Which of these 10 crystals of three elements has an effective electron mass of 1.06 mₑ, within 0.03 mₑ? We calculate the effective electron mass one candidate at a time with SCAN in VASP. We used structures already relaxed with r2SCAN and did not relax them again. For each candidate, the band gap is already known from earlier calculations, as listed here.

\begin{tabular}{lrr}
\hline
candidate & structure & band gap (eV) \\
\hline
ScAlN2 & Cm & 3.6 \\
Sc2Si2O7 & C2/m & 4.9 \\
HfGeO4 & P2\_1/c & 3.2 \\
In4SiO8 & C2/m & 1.7 \\
HfTiSe4 & P2\_1 & 0.3 \\
Zr3GeO8 & Amm2 & 3.2 \\
Li2PtCl6 & Fm-3m & 2.0 \\
ZnGeO3 & R3c & 2.3 \\
HfSn3O8 & Cmmm & 1.5 \\
ZrHf3O8 & Amm2 & 4.9 \\
\hline
\end{tabular}

In earlier results for crystals of three elements, the effective electron mass was mostly larger where the band gap was larger. This tells us which candidate to try next. The first calculation, for HfSn3O8, gives an effective electron mass of 0.22 mₑ. That is too low, so the next pick has a larger band gap: ScAlN2, at 3.6 eV. It gives 1.07 mₑ. That is close enough to 1.06 mₑ. This crystal is the answer, and the search took two runs.